**Lattice thermal conductivity at 300 K of SiC (P3m1) as a function of pressure**

For SiC (P3m1), the lattice thermal conductivity at 300 K depends on the pressure. This search finds the pressure that gives a lattice thermal conductivity at 300 K of 413.6 W/(m K), within 5.0 W/(m K). The calculations are done with PET-MAD-S 1.6 in UPET 0.3.1. Only the settings 0, 2.5, 5 and 7.5 GPa are available for runs.

The starting setting is 5 GPa. The calculated value there is 472.6 W/(m K). The value is too high. One run is not enough to know which way to go. A second run at 0 GPa provides this. It gives 411.3 W/(m K). This value lies within the tolerance. The search is complete after two runs. Interpolation gives about 0.19 GPa as the setting for exactly 413.6 W/(m K).